The search looks among 12 crystals of space group Cm for one with a minimum direct gap of 1.0 eV ± 0.1 eV. Candidates are calculated one by one with rVV10 in the unnamed code.

For each candidate, the mean nearest-neighbour distance is known from earlier calculations:

| candidate | mean nearest-neighbour distance (Å) |
|---|---|
| NaCNO | 1.5067 |
| AlB2PN2 | 1.6021 |
| AlB2AsN2 | 1.6179 |
| Ge7SnTe8 | 2.8872 |
| InB2PN2 | 1.6485 |
| ZrSeS | 2.6252 |
| Sn3Pb3Te3SeS2 | 3.0074 |
| WMoTe4 | 2.7658 |
| GaB2PN2 | 1.6126 |
| GeSn3O4 | 2.1007 |
| W3Te5S | 2.6223 |
| W3MoTeSe7 | 2.5865 |

Earlier results show a trend for crystals of space group Cm. Those whose mean nearest-neighbour distance is larger mostly have a smaller minimum direct gap, and this guides the selection.

The first candidate is Sn3Pb3Te3SeS2, with a minimum direct gap of 0.3 eV.

The result falls short of the target. Moving to a smaller mean nearest-neighbour distance, we take W3Te5S (2.6223 Å), which gives 0.9 eV.

This value matches the target of 1.0 eV within the tolerance, so the search ends with this crystal.